Using MACE-MPA-0 in MACE, we look for the biaxial strain in the (001) plane that brings the mean nearest-neighbour distance of SmCo2Ge2 (I4/mmm) to 2.4827 Å, within 0.0010 Å. The runs can only be made at the following settings: -2.4, -1.6, -0.8 and 0 %.

At 0 %, the first run gives a value of 2.5023 Å. We know that stretching a crystal usually moves its atoms apart. With the current value too high, this points to −1.6 % as the next setting, which gives 2.4890 Å. Following a straight line through the last two points, the target should lie near −2.36 %. So the next run is at −2.4 %, the closest setting, and gives 2.4829 Å. This meets the tolerance, and the search finishes.